Aim: find the thickness of a film with (100) faces at which Rb2SiI5Br (I4mm) has a band gap of 0.732 eV, within 0.010 eV. Calculations with r2SCAN in VASP 6.6.1. Runs can be set up at 3.9, 7.9, 11.8 and 15.8 Å. Intermediate settings are not possible.

At 7.9 Å the first run gives 1.054 eV. Result too high, direction unknown from one point. Run at 15.8 Å gives 0.703 eV. Target bracketed by 7.9 Å and 15.8 Å. Run at 11.8 Å gives 0.727 eV. The target was 0.732 eV, and this result is within tolerance. Done.